Finding the pressure that gives Co3Ru3WMo (P-6m2) a chosen lattice parameter c

The aim is to set the pressure so that Co3Ru3WMo (P-6m2) reaches a lattice parameter c of 4.14 Å, to within 0.01 Å. Calculations with PBE in VASP 6.6.1 are used for this. We can only run the calculations at 0, 5, 10 and 20 GPa.

Run one, at 0 GPa, returns 4.22 Å. The current value is too high. It is known that pressure usually shortens the lattice parameters. This points towards 5 GPa, which gives 4.19 Å.

A straight line through the last two runs reaches the target at about 13.3 GPa. The nearest setting available is 10 GPa. It gives 4.17 Å. On a straight line through the last two results, the target lies at about 17.5 GPa. At 20 GPa, the nearest available setting, we get 4.14 Å. That lies within the tolerance. The search is complete after four runs.